The workflow calculates the density of states near the Fermi level of 10 films with (001) faces that contain iridium, one at a time. It stops when a result lies within 0.030 states/eV per atom of 1.187 states/eV per atom. The calculations use PBEsol in Quantum ESPRESSO. Earlier calculations give the mean nearest-neighbour distance for every candidate. They are listed below.

```
candidate,crystal structure,film,mean nearest-neighbour distance (Å)
PtIr3(001),Pmmn,10.9 Å,2.628
Ir3SiGe2(001),–,"9 Å, Si at the surface",2.411
Ir(001),fcc,5.8 Å,2.648
Ir3Ge2Pb(001),–,"9 Å, Pb at the surface",2.491
IrO2(001),I4_1/amd,12.1 Å,1.969
NbIrSi(001),Pnma,10.9 Å,2.468
GaIr3Ge2(001),–,"9 Å, Ga at the surface",2.453
IrS2(001),Pa-3,11.3 Å,2.304
IrGe(001),–,"9 Å, Ge at the surface",2.453
IrSi(001),Pnma,12.6 Å,2.394
```

Among films with (001) faces that contain iridium, a larger mean nearest-neighbour distance mostly goes with a higher density of states near the Fermi level. The search uses this to choose the next candidate. The search begins with IrS2(001), which gives a density of states near the Fermi level of 0.356 states/eV per atom. The value falls short of the target. A crystal with a larger mean nearest-neighbour distance is chosen next: Ir(001), at 2.648 Å. It gives 1.179 states/eV per atom. This is the crystal the search was looking for. It was found after two runs.